The aim is to find, among 9 point defects in crystals that contain aluminium, a crystal whose substitution energy is 0.488 eV within 0.100 eV. Each candidate is calculated in turn with MACE-MPA-0 in MACE.

The table below gives the distance to the site's neighbours of each candidate. All values come from earlier calculations.

```
candidate   crystal structure                      defect  mean distance to neighbours (Å)
Al5Cu                   P-3m1  Ag-doped, cell of 24 atoms                            2.777
Al5CoW2                P4/mmm  Ga-doped, cell of 32 atoms                            2.770
Zn2Al3InO8                 Cm  Cu-doped, cell of 28 atoms                            1.993
LaAlO3                   R-3c  Hg-doped, cell of 70 atoms                            2.219
AlGa2InO6                  R3  Pb-doped, cell of 40 atoms                            2.270
Al                        fcc  Ga-doped, cell of 27 atoms                            2.866
Al5GaN6                  P3m1  Ge-doped, cell of 48 atoms                            1.913
YAl3In2N6                P3m1   C-doped, cell of 48 atoms                            2.239
ScAl2In3N6               P31m  Sn-doped, cell of 36 atoms                            2.086
```

The choice of candidates is guided by earlier results for point defects in crystals that contain aluminium. In these, the substitution energy is mostly lower when the distance to the site's neighbours is larger. Starting with C-doped YAl3In2N6, the result is 3.117 eV. Too high a result calls for a larger distance to the site's neighbours. The candidate Ga-doped Al5CoW2, at 2.770 Å, gives 0.255 eV. The value lies below the target. The next choice is Pb-doped AlGa2InO6, with a smaller distance to the site's neighbours of 2.270 Å. It gives 2.414 eV. By the search rule and the results so far, the wanted crystal should have a distance to the site's neighbours from 2.270 Å to 2.770 Å. Among the untried candidates, none has a distance to the site's neighbours in this range. The search therefore ends here. The closest result is 0.255 eV, obtained for Ga-doped Al5CoW2.